# Setting the minimum direct gap of SnS2 (P6_3mc) by adjusting the biaxial strain in the (0001) plane

At what biaxial strain in the (0001) plane does SnS2 (P6_3mc) reach a minimum direct gap of 2.35 eV, to within 0.01 eV? Calculations with LMBJ in VASP answer this. Before these calculations, all structures had been relaxed using r2SCAN+D3(BJ). The runs are restricted to -1, 0, +1 and +2 %. No other settings can be used.

At 0 %, the first value obtained is 2.41 eV. Too high, then, and with one run there is no telling which direction helps. A run at +2 % follows and yields 2.28 eV.

From a straight line through the last two runs, the target should lie near +0.9 %. A run at +1 %, the nearest setting on offer, gives 2.35 eV. The result lies within the tolerance, which ends the search after three runs.